Question: at which biaxial strain in the (0001) plane does the strain normal to the plane of ScAlInN3 (P3m1) reach −0.43 %, within 0.05 %? Answered by calculations with WC in Quantum ESPRESSO. Settings that can be run are limited to -1, -0.5, +0.5 and +1 %.

Run 1, at −0.5 %, gives 0.23 %.

Value too high at this point. Because a crystal that is stretched in a plane usually gets thinner across it, the correction points toward +0.5 %. Run at +0.5 %: −0.23 %.

Straight-line estimate: +0.93 %. Next run at the nearest available setting, +1 %. Result −0.45 %.

That meets the target −0.43 % within tolerance. Search stopped after three runs.

The table gives every run in order of execution.

\begin{tabular}{lr}
\hline
strain (\%) & normal strain (\%) \\
\hline
-0.5 & 0.23 \\
0.5 & -0.23 \\
1 & -0.45 \\
\hline
\end{tabular}